Target: a mean nearest-neighbour distance of 2.04 Å, within 0.04 Å, for one of 17 crystals of four elements. Calculations are done one at a time with SevenNet-l3i5 in SevenNet. Already available for all candidates is the mean atomic mass:

| candidate | structure | mean atomic mass (u) |
|---|---|---|
| CaLiAlAu | F-43m | 67.74 |
| SiGeSn2O8 | I-4 | 38.84 |
| MnCoPd3Pt3 | Pmm2 | 127.30 |
| LiCuPbN2 | P-4m2 | 61.14 |
| TaNbAg2O6 | R-3 | 58.56 |
| ScZn2AuPd4 | R-3m | 99.80 |
| AlGa2As2P | P3m1 | 57.87 |
| Ca2TiPbO6 | Amm2 | 43.12 |
| ZrCrAgS4 | P2/m | 54.19 |
| HfTi2GeO8 | Pm | 39.57 |
| Mn4FeNiB4 | C2/m | 37.75 |
| Nb2VCN2 | I4mm | 46.13 |
| MnAl4NiIr2 | Cmmm | 75.75 |
| Hf2InAuO6 | P4/mmm | 76.48 |
| NiCuAgPt | Pmmm | 106.30 |
| Sr2HfSi2O8 | P4bm | 41.38 |
| ZrNbCN | P4/mmm | 52.54 |

Earlier results for crystals of four elements show that those with a higher mean atomic mass mostly have a larger mean nearest-neighbour distance. This guides the choice.

Starting with Hf2InAuO6, the mean nearest-neighbour distance comes out at 2.20 Å. The result is above target. Next comes LiCuPbN2, whose mean atomic mass is lower at 61.14 u, and it gives 2.23 Å. The rule of thumb fails for LiCuPbN2: its result lies further off. The mean atomic mass is only a rough guide. Since the value is too high, a crystal with a lower mean atomic mass is chosen next. This is Nb2VCN2, with 46.13 u, and it gives 2.11 Å. To bring the value down, Sr2HfSi2O8 is chosen (mean atomic mass 41.38 u, lower). Result: 1.82 Å. The result is below target. Next comes Ca2TiPbO6, whose mean atomic mass is higher at 43.12 u, and it gives 2.01 Å. That matches. Search done after five runs.